Among 12 crystals that contain tungsten, the one sought has a formation energy of -1.9800 eV/atom, allowing 0.0800 eV/atom. Its formation energy is obtained candidate by candidate with PBEsol in ABINIT.

Each candidate's mean atomic mass, known beforehand, is given in the following table.

```
candidate  structure  mean atomic mass (u)
Li3WCl6        Fm-3m                  41.7
WMo             Cmme                 139.9
WMo        CsCl type                 139.9
WSi2          I4/mmm                  80.0
TiWSi2          Imm2                  72.0
TiWN2          P-6m2                  64.9
WSnO5             Pm                  54.6
W2Si3C5        I-4m2                  51.2
Sr2CaWO6      P2_1/c                  49.5
TiWTe8          P422                 125.3
WPbO4         I4_1/a                  75.8
W7Mo           P-4m2                 172.9
```

Among crystals that contain tungsten, a higher mean atomic mass has mostly gone with a higher formation energy in earlier results, and the search uses this to choose.

A first calculation, for Sr2CaWO6, yields -2.9015 eV/atom. With the result too low, WPbO4 is chosen for its higher mean atomic mass of 75.8 u. It returns -1.9506 eV/atom. The search ends here, since this crystal meets the target of -1.9800 eV/atom.